## Finding the biaxial strain in the (001) plane at which NbAg (P4/nmm) reaches a wanted in-plane stress

Using VASP with r2SCAN, we search for the biaxial strain in the (001) plane at which the in-plane stress of NbAg (P4/nmm) equals 1.03 GPa, allowing 0.20 GPa. Runs can be performed at -1, -0.5, +0.5 and +1 %, but not at any intermediate setting.

At +1 %, the first result is 2.21 GPa.

The result so far is too high. Since more stretching needs more tensile stress, we move to +0.5 %, which gives 1.11 GPa. This matches the target of 1.03 GPa within the tolerance, so the search ends.